At which biaxial strain in the (0001) plane does the strain normal to the plane of Zn6Cd2SeS7 (P3m1) come to 1.1 %, within 0.1 %? We answer this with PET-OMAD-S calculations in UPET. Runs are available at -1.6, -0.8, +0.8 and +1.6 % and at no other setting.

At +0.8 %, the first calculation yields -0.5 %. It is known that a crystal that is stretched in a plane usually gets thinner across it. As the present result is too low, the search continues with -1.6 % and finds 1.1 %. This is within the tolerance, so the search ends.